Among 12 crystals that contain lutetium, we look for one with a band gap of 3.53 eV, within 0.20 eV. The band gap is calculated with PBEsol in VASP for one candidate after another. Before these calculations, the structures were relaxed with a different method, PBE.

For every candidate the mean atomic mass is known beforehand, and we list it below.

```
candidate	mean atomic mass (u)
Lu2YN3 (Immm)	80.14
LaLuAl2O6 (I-42m)	46.38
CaLu2ZrCu4 (R-3m)	91.93
LuAlO3 (C2/m)	49.99
LuYSe2F2 (R-3m)	76.64
LaLuAl2O6 (P4/mmm)	46.38
LaLuO3 (P3m1)	72.38
LuGaO3 (C2/m)	58.54
La2LuAlO6 (Pm)	57.58
LuZrAu4 (C2/m)	175.68
LuBi (rock salt)	191.97
LuScSe3 (R-3c)	91.37
```

Among crystals that contain lutetium, a higher mean atomic mass has mostly gone together with a smaller band gap in earlier results, and this guides our choice.

The search opens with CaLu2ZrCu4. Its band gap is 0.00 eV. The result is below the target. We therefore try LaLuAl2O6 (I-42m), with a lower mean atomic mass of 46.38 u, and obtain 3.78 eV. Joining the last two results by a straight line, we expect the target at a mean atomic mass near 49.39 u. The closest remaining candidate is LuAlO3 (49.99 u), which gives 4.05 eV. For LuAlO3, the result went the wrong way despite the rule of thumb. Clearly the mean atomic mass does not decide everything, and the search goes on. Since we are above the target, we choose a crystal with a higher mean atomic mass. La2LuAlO6, at 57.58 u, gives 3.59 eV. This value is within the tolerance, so this crystal is the one we wanted.